Here we look for a crystal with a net spin moment per atom of 0.291 μB, within 0.050 μB, among 9 crystals that contain nickel. One candidate at a time is calculated with LDA using GPAW 26.7.0.

Earlier calculations give the volume per atom of each candidate, listed in the table below.

| candidate | structure | volume per atom (Å³) |
|---|---|---|
| Cs2TlNiF6 | Fm-3m | 16.49 |
| FeNi4 | Immm | 10.18 |
| FeNi | CsCl type | 10.64 |
| Y2MnNiO6 | P-6m2 | 11.60 |
| FeCoNi2 | C2/m | 10.23 |
| ZnNiPd2 | Pmm2 | 12.85 |
| CdNiPd2 | Pmm2 | 14.06 |
| FeNi3Pt4 | P-4m2 | 12.66 |
| VNiSi | half-Heusler | 12.94 |

Since earlier results for crystals that contain nickel show that a larger volume per atom mostly comes with a smaller net spin moment per atom, the volume per atom gives us a hint about where to look.

Starting with FeNi, the calculation yields 1.641 μB.

The value lies above the target. A crystal with a larger volume per atom is therefore next: Cs2TlNiF6, whose volume per atom is 16.49 Å³. It gives 0.100 μB.

That falls short, so the next candidate is VNiSi, with a smaller volume per atom of 12.94 Å³. Its result is 0.263 μB.

This crystal matches the target, which ends the search after three runs.